Our task is to find a crystal. It should have a surface energy of 1.5 J/m², within 0.1 J/m². The candidates are 11 films with (10-10) faces, and we calculate them one by one with r2SCAN in the unnamed plane-wave code.

Earlier calculations give the mean nearest-neighbour distance of each candidate. The table below lists these values.

```
candidate,crystal structure,film,mean nearest-neighbour distance (Å)
WMoN2(10-10),P-3m1,9.8 Å,2.113
ZrO(10-10),P-62m,16.7 Å,2.183
ZrHfSn(10-10),P-62m,20.0 Å,2.912
AlN(10-10),wurtzite,13.5 Å,1.845
CoS(10-10),NiAs type,11.4 Å,2.250
WB3(10-10),R-3m,7.5 Å,1.816
Re2C(10-10),P6_3/mmc,9.9 Å,2.110
HfCr2(10-10),P6_3/mmc,8.6 Å,2.488
CdTe(10-10),wurtzite,16.2 Å,2.800
MgZnSe2(10-10),R-3m,4.4 Å,2.450
Pd(10-10),hcp,9.4 Å,2.683
```

Earlier work on films with (10-10) faces gives us a hint. If the mean nearest-neighbour distance is larger, the surface energy is mostly lower. We follow this hint when choosing.

The search starts at Re2C(10-10). There the surface energy is 3.9 J/m².

This result is too high. So we pick a crystal with a larger mean nearest-neighbour distance. We choose CdTe(10-10), whose mean nearest-neighbour distance is 2.800 Å. It gives 0.2 J/m².

A linear estimate from the last two results places the target near a mean nearest-neighbour distance of 2.558 Å. The closest remaining candidate is HfCr2(10-10), at 2.488 Å, giving 2.8 J/m².

By a straight line through the last two points, the target lies near 2.644 Å in mean nearest-neighbour distance. Pd(10-10) (2.683 Å) is nearest and gives 1.5 J/m².

Here we have found the crystal we were looking for. No more candidates need checking.